# Selecting from crystals of two elements by maximum zone-centre phonon frequency without LO shift

Which of 14 crystals of two elements has a maximum zone-centre phonon frequency without LO shift of 170 cm⁻¹, within 30 cm⁻¹? The maximum zone-centre phonon frequency without LO shift is calculated with PBEsol in the unnamed plane-wave code, one candidate at a time. The table gives the known mean atomic mass for every candidate.

```
candidate           mean atomic mass (u)
SiGe7 (P3m1)                          67
Ta3Ag (Cu3Au type)                   163
V3Al (Pm-3n)                          45
LuBr2 (fluorite)                     112
GeO2 (P3_221)                         35
MgO2 (Pa-3)                           19
In3Pb (Cmmm)                         138
ZnS (zinc blende)                     49
MgAu (CsCl type)                     111
In3Au (Pmm2)                         135
Li3Y (Fm-3m)                          27
LaAl6 (Pm-3m)                         43
Pd5Sn (R32)                          108
V2Mo (cubic Laves)                    66
```

Among crystals of two elements, a higher mean atomic mass has mostly gone with a lower maximum zone-centre phonon frequency without LO shift in earlier results, and the choice follows this.

First: MgAu, with a maximum zone-centre phonon frequency without LO shift of 205 cm⁻¹. The result exceeds the target, so the search moves to a higher mean atomic mass: LuBr2 (112 u) yields 161 cm⁻¹. The result for LuBr2, 161 cm⁻¹, is within tolerance. In all, two runs.